This search determines the biaxial strain in the (001) plane that gives MnRh (CsCl type) an in-plane stress of 2.666 GPa within 0.500 GPa. Each run is a PBEsol calculation in VASP 6.6.1. The available settings are limited to -2, -1, +1 and +2 %.

The search begins at -2 %, which gives -5.248 GPa. The next run uses +1 % and gives 2.487 GPa. It was chosen because the value so far is too low and more stretching needs more tensile stress. With this result the target of 2.666 GPa is met within the tolerance, after two runs in total.